This page records a search for the biaxial strain in the (10-10) plane that brings the strain normal to the plane of Pd (hcp) to 1.440 % (tolerance 0.300 %), using PET-OMAD-S in UPET. I have -2, -1, +1 and +2 % to choose from when setting up runs, and nothing in between.

At +2 % the result is -2.297 %. The result so far is too low. Since a crystal that is stretched in a plane usually gets thinner across it, I moved to -1 %, which gives 1.506 %. That is close enough to 1.440 %, so I ended the search here. Interpolated between runs, 1.440 % falls at roughly -0.95 %.